# Finding the share of Si replaced by C that gives Si3Ge4Sn3 (R3m) the wanted lattice parameter c

Goal: find the share of Si replaced by C at which the lattice parameter c of Si3Ge4Sn3 (R3m) reaches 15.553 Å, within 0.060 Å. Calculations with LDA in CP2K answer this. Possible settings: 0, 16.7, 50, 83.3 and 100 % only.

The first run, at 50 %, gives 16.127 Å. The result lies above the target, so a second run at 100 % is needed to find the direction. It gives 15.539 Å. This is within the tolerance, so the search ends. Between the runs, exactly 15.553 Å corresponds to about 98.8 %.